Target: a mean nearest-neighbour distance of 2.473 Å for HfTiS4 (P-3m1), within 0.001 Å. Setting: biaxial strain in the (0001) plane. Method: PBE+D3(BJ) in GPAW 26.7.0. Runs can be done only at -2, -1, 0, +1 and +2 %, and at no other settings.

At 0 %, the first result is 2.481 Å.

−1 % comes next, because the value is too high and stretching a crystal usually moves its atoms apart. This run gives 2.473 Å.

That is within tolerance of the target, so the search stops here after two runs.